### Finding the shear strain between [110] and [001] at which GaSb (zinc blende) reaches a target mean nearest-neighbour distance

The question addressed is which shear strain between [110] and [001] gives GaSb (zinc blende) a mean nearest-neighbour distance of 2.6258 Å to within 0.0020 Å. The answer comes from a series of r2SCAN0 calculations in VASP. Runs are possible only at the following settings: 0, +2.25, +4.5 and +6.75 %.

At 0 %, the starting point, the result is 2.6373 Å.

With the starting setting at the edge of what is available and its result above the target, the search can only proceed in one direction. It moves to +4.5 %, where the calculation returns 2.6122 Å.

From the last two points, a linear estimate places the target at roughly +2.1 %. The run at +2.25 %, the closest setting on offer, returns 2.6259 Å.

This result lies within the tolerance around the target of 2.6258 Å, so the search stops here after three runs.